## The biaxial strain in the (100) plane at which GeO2 (rutile) attains a given density

The question is at which biaxial strain in the (100) plane the density of GeO2 (rutile) reaches 6.020 g/cm³, within 0.010 g/cm³. Calculations with rigid-ion Morse in LAMMPS 22 Jul 2025 provide the answer. Only the settings -1, 0, +1 and +2 % can be examined, as the runs are restricted to these values.

A first run at 0 % produces 6.159 g/cm³.

Because stretching a crystal usually lowers its density, a result that is too high points to the side of the range where +2 % lies, and the run at that setting gave 6.019 g/cm³.

That result falls within the tolerance, which brought the search to an end.

Exactly 6.020 g/cm³ would correspond, by interpolation between the runs, to roughly +1.99 %.